Matching a wanted elastic constant C11 among crystals of three elements

This section looks for one among 10 crystals of three elements with an elastic constant C11 of 473.2 GPa, within 20.0 GPa. Candidates are calculated one at a time with PET-MAD-S 1.6 in UPET. Earlier calculations give the mean nearest-neighbour distance for every candidate. They are listed below.

```
candidate  structure  mean nearest-neighbour distance (Å)
Ti3CN2         P-3m1                                 2.12
Ga2AsP         P-4m2                                 2.40
YGaN2         P4/mmm                                 2.32
Tl2BC2        I4/mmm                                 1.88
ScGaAs2         R-3m                                 2.68
TaNbSe8         P422                                 2.57
BaSr4Al9        R-3m                                 2.98
Ta2NbN3          P-6                                 2.07
Cd6Se5S         P3m1                                 2.62
Nb4P3C          P3m1                                 2.44
```

Earlier results for crystals of three elements show that those with a larger mean nearest-neighbour distance mostly have a lower elastic constant C11. This guides the choice.

1. First, BaSr4Al9 is calculated. The result is 87.4 GPa.
2. This falls short of the target. The next crystal, Ti3CN2, has a smaller mean nearest-neighbour distance of 2.12 Å. Its result is 465.8 GPa.

The value is close enough to 473.2 GPa. This crystal is therefore the answer.